Suppose we want the lattice parameter c of Y4MgScOs2 (R-3m) to be 24.350 Å, within 0.030 Å. At which pressure does this happen? We find out through calculations with PET-OMat-S, run in UPET 0.3.1. Only 0, 1.5, 3 and 4.5 GPa are available as settings for the runs, and any answer must be chosen from among them.

A first run at 0 GPa gives us 24.571 Å. Because the current value is too high, we need to push it the other way. Here a basic physical fact helps: pressure usually shortens the lattice parameters. Following it, we choose 1.5 GPa and obtain 24.430 Å.

A straight line through the last two runs reaches the target at about 2.4 GPa. The nearest setting available is 3 GPa, and it gives 24.298 Å. The target 24.350 Å lies between the results for 1.5 GPa and 3 GPa, which are neighbouring settings, yet neither result falls within the tolerance. The closer of the two is 3 GPa, with 24.298 Å. A straight line between the two results would reach the target at about 2.4 GPa.